Finding a crystal with a chosen net spin moment per atom among crystals that contain iron

I look for a net spin moment per atom of 1.382 μB, within 0.070 μB, among 17 crystals that contain iron. Each candidate is calculated separately with PBE in CP2K. Structural relaxation was done separately, with PBEsol.

From previous calculations, the candidates have the following densities of states near the Fermi level:

```
candidate     structure  DOS within 0.2 eV of the Fermi level (states/eV per atom)
MnFeCo2Ni4         Pmm2                                                        0.9
KHf2FeO6           Pmmm                                                        0.2
Fe2CoRh            Cmmm                                                        0.8
Fe3B               Cmcm                                                        0.8
YFe2        cubic Laves                                                        1.1
Fe2Co2NiPt         Amm2                                                        0.8
LaFeAsO          P4/nmm                                                        0.5
Sc2FeRuO6            R3                                                        0.5
FePd             P4/mmm                                                        0.6
ScHfFe4           F-43m                                                        0.6
FeCoNi             Imm2                                                        1.0
Fe3Ni5               Pm                                                        0.9
LaFe2BiO6        P4/mmm                                                        0.5
MnFe3            P4/mmm                                                        0.9
Fe3Pt        Cu3Au type                                                        1.0
FeSe          NiAs type                                                        1.0
AlFe2BiO6          C2/m                                                        0.3
```

Earlier results for crystals that contain iron show that those with a higher density of states near the Fermi level mostly have a larger net spin moment per atom. I use this to choose candidates.

1. FeCoNi comes first. It gives 1.632 μB.
2. That is above the target. Next is Fe3Ni5, with a lower density of states near the Fermi level of 0.9 states/eV per atom. Result: 1.375 μB.

This is the crystal I was looking for.